# Matching a desired longitudinal speed of sound across crystals of space group P4/mmm

The question here is which of 12 crystals of space group P4/mmm has a longitudinal speed of sound of 4.39 km/s, within 0.10 km/s, with the longitudinal speed of sound calculated for one candidate at a time at the PET-OMat-S level in UPET 0.3.1. As a starting point, the mean nearest-neighbour distance of every candidate is available from earlier calculations, and these values are given in the following table.

<table>
<tr><th>candidate</th><th>mean nearest-neighbour distance (Å)</th></tr>
<tr><td>Co2NiPt</td><td>2.5605</td></tr>
<tr><td>Co2Ni9Pt</td><td>2.4746</td></tr>
<tr><td>AlSnAsSe</td><td>2.8001</td></tr>
<tr><td>FeCo2Cu</td><td>2.5095</td></tr>
<tr><td>ZrHfSiC</td><td>2.5227</td></tr>
<tr><td>CaHgSn2</td><td>3.3239</td></tr>
<tr><td>ZrTiCr2N4</td><td>2.0856</td></tr>
<tr><td>V2SiN</td><td>2.2731</td></tr>
<tr><td>CuPd2Sn</td><td>2.7949</td></tr>
<tr><td>Sc2V2CoCu</td><td>2.6753</td></tr>
<tr><td>Al3Cu</td><td>2.6633</td></tr>
<tr><td>Al6CoNi4Pt</td><td>2.5096</td></tr>
</table>

Among crystals of space group P4/mmm, earlier results indicate that a larger mean nearest-neighbour distance mostly goes together with a lower longitudinal speed of sound, which served as a guide in selecting the next candidate.

1. The first calculation, for Co2Ni9Pt, returns 5.56 km/s.
2. Too high a result leads next to CuPd2Sn, whose mean nearest-neighbour distance of 2.7949 Å is larger, and the calculation gives 4.33 km/s.

This crystal is therefore the one that was sought, and the search ended there.